At which pressure does the lattice parameter a of CsInCl4 (P4_2/nmc) reach 6.53 Å, within 0.03 Å? We answer this with PBEsol calculations in VASP 6.6.1. Settings available for runs: 0, 2, 4 and 8 GPa. Intermediate values are not covered.

A first run at 4 GPa yields 6.69 Å.

Pressure usually shortens the lattice parameters. With the value so far too high, the search continues at 8 GPa, which yields 6.52 Å.

This matches the target of 6.53 Å within tolerance. The search stops after two runs.

An interpolation between the runs puts the exact value of 6.53 Å at about 7.76 GPa.